## Films that contain selenium: selection by electron affinity

Sought: a crystal, out of 14 films that contain selenium, whose electron affinity is within 0.050 eV of 2.176 eV. Method: PBE. Program: GPAW. One candidate per run. For each candidate, the band gap from earlier calculations is as follows.

| candidate | crystal structure | film | band gap (eV) |
|---|---|---|---|
| GeSnSe2(11-20) | R3m | 6.2 Å | 0.58 |
| GaAgSe2(110) | I-42d | 4.3 Å | 2.17 |
| Cd3TeSe2(11-20) | P3m1 | 6.7 Å | 1.41 |
| Zn4TeSeS2(010) | Cm | 10.1 Å | 1.90 |
| ZnIn2Se4(101) | I-42m | 15.7 Å | 0.88 |
| Zn3Cd3TeSe3S2(10-10) | P31m | 12.6 Å | 1.52 |
| Te5Se(100) | C2 | 17.5 Å | 0.35 |
| Sb2Te2Se(010) | Cm | 4.2 Å | 1.47 |
| BaSeO4(100) | Pnma | 13.7 Å | 3.52 |
| MgZn2SeS2(11-20) | P3m1 | 5.9 Å | 2.46 |
| Mg2SeS(11-20) | P3m1 | 12.5 Å | 3.00 |
| ZnCd2Se2S(010) | Cm | 6.3 Å | 1.66 |
| MgHg2Te2Se(100) | I-4m2 | 6.9 Å | 0.88 |
| Pb3TeSe2(100) | Immm | 8.9 Å | 0.80 |

In earlier results for films that contain selenium, band gap and electron affinity mostly move in opposite directions, with a larger band gap corresponding to a smaller electron affinity. Candidates are chosen accordingly. First, Sb2Te2Se(010) is calculated, giving 3.514 eV. This is too high, so a crystal with a larger band gap is next: BaSeO4(100), with a band gap of 3.52 eV. It gives 2.170 eV. With a deviation from 2.176 eV inside the tolerance, this crystal is the one sought.